# Density of Mg2Si (antifluorite) as a function of pressure

Exercise: at which pressure does the density of Mg2Si (antifluorite) reach 2.06 g/cm³, within 0.01 g/cm³? We answer this with PET-MAD-S 1.6 calculations in UPET 0.3.1. Consider only 0, 1.5, 3, 4.5 and 6 GPa, since runs at any other setting are not possible here.

The run at 0 GPa returns 2.01 g/cm³.

The current result is too low. It is known that pressure raises the density. The search therefore moves to 3 GPa, which gives 2.10 g/cm³.

A straight line through the last two runs reaches the target at about 1.7 GPa. The nearest available setting is 1.5 GPa, which gives 2.06 g/cm³.

This meets the target of 2.06 g/cm³ within the tolerance. The search ends after three runs.